For HfSe2 (CdI2 type), we look for the pressure that brings the mean nearest-neighbour distance to 2.639 Å, within 0.001 Å. The runs are done with PBE+D3(BJ) in VASP. Runs can only be done at 0, 1, 2 and 4 GPa. Nothing in between is available.

Starting at 0 GPa, the calculation returns 2.666 Å. The value so far is too high. Since pressure usually brings the atoms closer together, the next run moves to 1 GPa, which gives 2.659 Å. Joining the last two results by a straight line gives about 3.9 GPa for the target. At 4 GPa, the nearest setting, the result is 2.639 Å. This meets the tolerance, which ends the search after three runs.